Finding a target maximum zone-centre phonon frequency without LO shift among crystals of space group Imm2

Among 9 crystals of space group Imm2, we want one whose maximum zone-centre phonon frequency without LO shift is 534.7 cm⁻¹, within 4.0 cm⁻¹. The maximum zone-centre phonon frequency without LO shift is calculated for each candidate in turn, with Tersoff in LAMMPS 22 Jul 2025. Here is the mean nearest-neighbour distance of each candidate, taken from earlier calculations:

| candidate | mean nearest-neighbour distance (Å) |
|---|---|
| Si5Ge | 2.3592 |
| Si2Ge | 2.3682 |
| Si7Ge3 | 2.3700 |
| SiGe5 | 2.4177 |
| Si9Ge | 2.3557 |
| SiGe | 2.3770 |
| Si9C | 2.1630 |
| SiGe2 | 2.4074 |
| Si3Ge | 2.3626 |

Among crystals of space group Imm2, those with a larger mean nearest-neighbour distance mostly have a lower maximum zone-centre phonon frequency without LO shift, judging by earlier results. That shapes which candidate we try.

Our first run is on Si7Ge3, which gives 524.7 cm⁻¹. Too low. Next is Si3Ge, whose mean nearest-neighbour distance is smaller at 2.3626 Å, and it gives 523.3 cm⁻¹. Si3Ge moved us further from the target, contrary to the rule of thumb. So mean nearest-neighbour distance alone does not decide it, and we continue. We fell short, so the next pick has a smaller mean nearest-neighbour distance. That is Si9Ge, with 2.3557 Å, giving 532.2 cm⁻¹. That matches the target of 534.7 cm⁻¹, and the search ends with this crystal.